This brief looks among 9 crystals of space group Fmm2 that contain selenium for one with a formation energy of −0.79 eV/atom, with a tolerance of 0.02 eV/atom. Runs use SevenNet-l3i5 in SevenNet, one candidate at a time. Known values of the mean atomic mass for the candidates:

\begin{tabular}{lr}
\hline
candidate & mean atomic mass (u) \\
\hline
Al4P2TeSe & 47.06 \\
Li2VSe2 & 44.55 \\
ZnAu2GeSe2S2 & 94.25 \\
ZnCu2GeSe2S2 & 60.90 \\
Li2ZnGeSe2S2 & 46.74 \\
Ga2In2Te3Se & 103.86 \\
CdCu2SiSe2S2 & 61.21 \\
BaAg2GeSe2S2 & 80.97 \\
ZnAg2GeSe2S2 & 71.98 \\
\hline
\end{tabular}

For crystals of space group Fmm2 that contain selenium, earlier results show mean atomic mass and formation energy mostly rising together: a higher mean atomic mass usually means a higher formation energy. I pick candidates accordingly.

1. I start with ZnAg2GeSe2S2, which gives −0.33 eV/atom.
2. Above the target, so the next candidate should have a lower mean atomic mass. Li2VSe2, at 44.55 u, gives −0.80 eV/atom.

It matches the target of −0.79 eV/atom, and I stop after two runs.